We require a crystal, from 11 crystals of three elements, whose mean nearest-neighbour distance is 1.931 Å (tolerance 0.030 Å). Each candidate is calculated in turn with SIESTA 5.4.2 at the optB88-vdW level.

The candidates and their known mean atomic masses are listed below.

| candidate | mean atomic mass (u) |
|---|---|
| Al2TeSe (Cm) | 65.1 |
| Ca2CuO3 (Immm) | 31.9 |
| BeSiP2 (P-6m2) | 24.8 |
| BeSiAs2 (P-6m2) | 46.7 |
| LiTaO3 (Cmcm) | 47.2 |
| AlBN2 (P-6m2) | 16.5 |
| Sc3AlN4 (Imm2) | 27.2 |
| PtReSe4 (P2/m) | 116.2 |
| TcWO6 (P4/mmm) | 47.1 |
| TaNb4N5 (C2/m) | 62.3 |
| LuZnSn (half-Heusler) | 119.7 |

For crystals of three elements, previous results indicate that the mean nearest-neighbour distance is mostly larger where the mean atomic mass is higher. The choice of the next candidate follows this trend.

1. The first candidate is PtReSe4, with a mean nearest-neighbour distance of 2.552 Å.
2. Since the value is too high, the search moves to a lower mean atomic mass and takes LiTaO3 (47.2 u), which yields 1.911 Å.

That identifies the crystal sought. The search is complete after two runs.